Choosing the biaxial strain in the (010) plane for a target density in Ni7PtSi6Ge2 (Pm)

The task is to find the biaxial strain in the (010) plane at which the density of Ni7PtSi6Ge2 (Pm) reaches 7.431 g/cm³, within 0.006 g/cm³. We answer this with MACE-MPA-0 calculations in MACE. Runs can only be done at the following settings: -1.2, 0, +1.2 and +2.4 %.

The first setting is 0 %, which gives 7.392 g/cm³. We know that stretching a crystal usually lowers its density. With the current value too low, that points towards -1.2 %, and the run there gives 7.431 g/cm³. This value is close enough to the target, and we stop after two runs.